The task is to find, among 13 crystals of space group Pmma, one whose formation energy equals −1.28 eV/atom to within 0.10 eV/atom. Candidates are calculated one after another with r2SCAN, using the unnamed code. The following table gives the mean nearest-neighbour distance for every candidate, taken from earlier calculations.

| candidate | mean nearest-neighbour distance (Å) |
|---|---|
| In3Ru2Pb | 2.763 |
| LaTiNO2 | 2.082 |
| TiNi | 2.522 |
| AgMo | 2.672 |
| SiGe | 2.386 |
| CuW | 2.617 |
| Pt2SiGe | 2.466 |
| ZrTiTa2W2 | 2.767 |
| ZrTaV4 | 2.639 |
| RuW | 2.679 |
| HfSnO4 | 1.973 |
| ThLaZn4 | 2.810 |
| Ni2CuGe2 | 2.415 |

In crystals of space group Pmma, as earlier calculations show, a larger mean nearest-neighbour distance mostly coincides with a higher formation energy. The search takes this tendency as its guide.

1. The first calculation, for CuW, yields 0.38 eV/atom.
2. With the value above the target, LaTiNO2 is chosen for its smaller mean nearest-neighbour distance of 2.082 Å. Its result is −2.97 eV/atom.
3. Linear estimation gives a mean nearest-neighbour distance of about 2.352 Å for the target. Among the candidates left, SiGe lies nearest at 2.386 Å, and its result is 0.01 eV/atom.

After three runs, the search closes without a match. Taken together with the rule that guided it, the results point to a crystal whose mean nearest-neighbour distance lies between 2.082 Å and 2.386 Å, yet none of the remaining candidates falls in that range. The nearest result was that of SiGe, at 0.01 eV/atom.